Searching among films with (11-20) faces for a wanted ionisation energy

Which of 8 films with (11-20) faces has an ionisation energy of 5.41 eV, within 0.04 eV? We calculate the ionisation energy with WC in PySCF 2.15.1, one candidate at a time. The geometry of each crystal comes from an earlier relaxation with PBEsol, a separate method.

From earlier calculations, we already know the band gap of each candidate. They are listed here.

```
candidate,crystal structure,film,band gap (eV)
Pb2TeS(11-20),R-3m,8.7 Å,1.007
AlP(11-20),wurtzite,9.7 Å,1.830
Al2AsP(11-20),R3m,7.9 Å,1.184
CdPbTe2(11-20),R-3m,8.8 Å,0.467
Al2SbP(11-20),R3m,8.2 Å,0.838
AlInAsP(11-20),P3m1,6.1 Å,1.043
Ge5Te2Se2S(11-20),R3m,8.0 Å,0.578
GeSnTeSe(11-20),R3m,8.4 Å,0.591
```

Among films with (11-20) faces, earlier results show that the ionisation energy is mostly higher when the band gap is larger. This guides our choice of candidate.

1. To begin, we take Pb2TeS(11-20), which gives 4.63 eV.
2. Since the value falls short, we look for a larger band gap. AlP(11-20) has 1.830 eV, and its result is 5.86 eV.
3. To bring the value down toward the target, we try Al2AsP(11-20), with a smaller band gap of 1.184 eV. The result is 5.68 eV.
4. The result is above the target. Following the rule of thumb, we move to a smaller band gap and choose AlInAsP(11-20) (1.043 eV), which gives 5.43 eV.

This crystal matches the target closely enough, and the search is complete.